At what biaxial strain in the (0001) plane does the Fermi velocity of MoP (WC type) come to 5.7 ×10⁵ m/s, within 0.1 ×10⁵ m/s? To find out, calculations were run with PBEsol in Elk. The crystal structures were relaxed beforehand with a different method, PBE. Calculations are available only at the settings 0, +1.2, +2.4 and +3.6 %.

The initial run is made at 0 % and gives 6.0 ×10⁵ m/s.
First run: extreme setting, value too high. Only the settings on one side remain, so +1.2 % comes next. Result: 5.7 ×10⁵ m/s.
This meets the target of 5.7 ×10⁵ m/s within the tolerance, and the search concludes after two runs.